Searching over the biaxial strain in the (010) plane for a wanted effective hole mass in TaReMo2S8 (Pmm2)

We look for the biaxial strain in the (010) plane that brings the effective hole mass of TaReMo2S8 (Pmm2) to 0.66 mₑ (tolerance 0.01 mₑ), calculating with PBE+D3(BJ) in VASP. Calculations can be done at -1, 0, +1 and +2 % and at no other setting.

At -1 %, the result is 0.77 mₑ. Too high on the first run, at the edge of the range. Only one direction is left to search. With 0 %, the result is 0.72 mₑ.

Going by a straight line through the last two results, the target should be near +1.2 %. At +1 %, the nearest setting, we get 0.68 mₑ. The last step helped but fell short, so we go on to +2 %, which gives 0.65 mₑ. That is within the tolerance, so the search stops here.